Question for this entry: which of the 10 crystals of space group Pmma that contain silicon reaches a Debye temperature of 567.8 K (within 8.0 K)? Each candidate gets its own PET-OMat-S calculation in UPET. The mean atomic mass is already known for every candidate and is listed below.

| candidate | mean atomic mass (u) |
|---|---|
| ZrPtSi2 | 85.6 |
| Ni3PdSiGe | 63.9 |
| FeRuSi4 | 44.9 |
| SrGaSi | 61.8 |
| NbVW2Si4Ge4 | 76.2 |
| NbPdSi2 | 63.9 |
| Si4GeSn | 50.6 |
| HfIrSi2 | 106.7 |
| SiGe | 50.4 |
| Pt2SiGe | 122.7 |

For crystals of space group Pmma that contain silicon, earlier results suggest that when the mean atomic mass is higher, the Debye temperature is mostly lower. That guides my next pick.

Candidate 1 is SrGaSi. Result: 321.3 K.

Too low. I moved to FeRuSi4, whose mean atomic mass is lower (44.9 u), and got 569.3 K.

Good enough: this crystal meets the target, and it took two runs.